Calculations with PBEsol in the unnamed plane-wave code were used to find the strain along [010] under uniaxial stress at which GaInO3 (Cm) has a mean nearest-neighbour distance of 1.9548 Å, within 0.0005 Å. Runs can be performed at -2, -1, 0, +1 and +2 %, and at no other setting.

The first run, at 0 %, gave 1.9535 Å. So far the result is too low. It is known that stretching a crystal usually moves its atoms apart. The search therefore moves to +2 %. There the value is 1.9581 Å. A straight line through the last two runs reaches the target at about +0.6 %. The nearest available setting is +1 %, which gave 1.9558 Å. The search ends without a suitable setting. The neighbouring settings 0 % and +1 % bracket the target of 1.9548 Å. Both results lie outside the tolerance. The nearer result is 1.9558 Å, obtained at +1 %. Linear interpolation places the target at about +0.6 %.